To identify which of 12 crystals that contain arsenic reaches an elastic constant C44 of 55.37 GPa within 2.00 GPa, the elastic constant C44 is calculated candidate by candidate with PET-OMat-S as implemented in UPET.

Earlier calculations provide the mean nearest-neighbour distance for each candidate, as summarized below.

| candidate | structure | mean nearest-neighbour distance (Å) |
|---|---|---|
| NaTiAs | P4/nmm | 2.77 |
| GaB2SbAs2 | I-4m2 | 2.24 |
| KMgAs | P4/nmm | 2.99 |
| V2Al3As3 | R32 | 2.57 |
| LaZn2SnAs | P4/nmm | 2.76 |
| Al5Sb3AsP | R3m | 2.54 |
| Cu3AsSe4 | P-43m | 2.42 |
| Al3Sb2As | I-4m2 | 2.61 |
| AlIn2BAs4 | P3m1 | 2.42 |
| In3AsPN | P3m1 | 2.40 |
| Zn6AsP3 | R-3m | 2.48 |
| K6AsP | P-6m2 | 3.36 |

For crystals that contain arsenic, it is known from earlier results that the elastic constant C44 is mostly lower where the mean nearest-neighbour distance is larger. This relation served as a guide in the search.

Calculation of Cu3AsSe4 as the first candidate yields 21.13 GPa.

To raise the result, a crystal with a smaller mean nearest-neighbour distance is selected: GaB2SbAs2 (2.24 Å). Its calculation yields 74.23 GPa.

A linear estimate from the two most recent results suggests a mean nearest-neighbour distance of roughly 2.30 Å. The closest candidate left is In3AsPN, at 2.40 Å, which yields 24.98 GPa.

No further crystal was identified. From the results obtained so far and the rule used to guide the search, the desired crystal is expected to have a mean nearest-neighbour distance between 2.24 Å and 2.40 Å, yet none of the remaining candidates falls in this interval. The closest value was found for GaB2SbAs2, at 74.23 GPa.